### Biaxial strain in the (100) plane as a control on the volume per atom of HfSnTe2Se2 (Pm)

We sought the biaxial strain in the (100) plane at which the volume per atom of HfSnTe2Se2 (Pm) reached 29.38 Å³ to within 0.05 Å³, using rev-vdW-DF2 calculations in VASP 6.6.1. Only the settings -2.4, -1.2, 0, +1.2 and +2.4 % were accessible to the calculations.

At 0 %, the first result was 29.15 Å³. The result so far was too low. It is known that stretching a crystal usually gives it more volume, so +1.2 % was chosen next and gave 29.41 Å³. The value was within the tolerance, which ended the search. By interpolation, the setting for exactly 29.38 Å³ was about +1.06 %.